Among 9 sulfur-doped crystals, we search for one with a change in volume per atom of 3.1 %, within 0.2 %. Candidates are calculated one at a time with GFN1-xTB in tblite.

Each candidate's distance to the site's neighbours, as obtained in earlier calculations, is given in the table.

| candidate | crystal structure | defect | mean distance to neighbours (Å) |
|---|---|---|---|
| B6PN5 | Cm | S-doped, cell of 36 atoms | 1.853 |
| In5As4P | R3m | S-doped, cell of 30 atoms | 2.608 |
| Al2GaAs2P | P3m1 | S-doped, cell of 24 atoms | 2.392 |
| Ti6C5N | C2/m | S-doped, cell of 36 atoms | 2.327 |
| In3AsP2 | I-4m2 | S-doped, cell of 30 atoms | 2.605 |
| Ti3CN2 | P-3m1 | S-doped, cell of 24 atoms | 2.314 |
| In6SbAs5 | P3m1 | S-doped, cell of 36 atoms | 2.609 |
| Al6AsP5 | Cm | S-doped, cell of 36 atoms | 2.425 |
| In4As3P | R3m | S-doped, cell of 32 atoms | 2.606 |

Earlier results for sulfur-doped crystals show that those with a larger distance to the site's neighbours mostly have a smaller change in volume per atom, which guides the choice.

The first candidate is S-doped Al6AsP5, with a change in volume per atom of 1.5 %. Since the value falls short of the target, S-doped Ti3CN2 follows, with a smaller distance to the site's neighbours (2.314 Å) and a result of 5.4 %. By a straight line through the two latest results, the target lies near a distance to the site's neighbours of 2.379 Å. S-doped Al2GaAs2P, at 2.392 Å, is nearest and gives 1.4 %. Linear estimation from the last two results suggests a distance to the site's neighbours near 2.359 Å. Among the remaining crystals, S-doped Ti6C5N with 2.327 Å is closest and gives 3.0 %. This lies within tolerance, so this crystal is the one sought.